# Adjusting share of Ga replaced by In to reach a target lattice parameter a in Al2Ga3As3P2 (Cm)

At which share of Ga replaced by In does Al2Ga3As3P2 (Cm) have a lattice parameter a of 6.9299 Å, to within 0.0200 Å? Calculations with PBEsol in VASP are used to answer this. We can run the calculations at 0, 33.3, 66.7, 83.3 and 100 %, and at no other settings.

The first run, at 0 %, gives 6.8261 Å. Too low at the extreme setting means the remaining settings are all on one side. The next run uses 33.3 % and returns 6.9362 Å. Here the result falls within the tolerance around the target 6.9299 Å, and the search ends.